## Matching a set bulk modulus within a group of crystals of space group Cm that contain selenium

Calculations with PET-OMat-S in UPET 0.3.1 search 12 crystals of space group Cm that contain selenium for a bulk modulus of 29 GPa, within 1 GPa. One candidate is calculated at a time. For each candidate, the mean nearest-neighbour distance was calculated earlier. These values appear below.

```
candidate	mean nearest-neighbour distance (Å)
MgZn3Se4	2.4953
Zn2Hg3Se2S3	2.4559
Mg5SeS4	2.4779
Zn2SeS	2.3960
Ge2Sn2Te3Se	2.8337
Hg5SeS4	2.6072
Zn4CdTe2Se2S	2.4981
BiSb3Te4Se2	2.9759
Hf2Pt2SeS7	2.4454
Zn3Cd2Se2S3	2.4241
MgMnTeSe	2.7987
MgNiSe2	2.3976
```

In crystals of space group Cm that contain selenium, the mean nearest-neighbour distance and the bulk modulus mostly move in opposite directions, as earlier results show. Those with a larger mean nearest-neighbour distance thus tend to have a lower bulk modulus. This guided the search. First, Mg5SeS4 is tried. It gives a bulk modulus of 52 GPa. This lies above the target. A larger mean nearest-neighbour distance is needed. Ge2Sn2Te3Se has 2.8337 Å and gives 29 GPa. The crystal meets the condition. The search took two runs.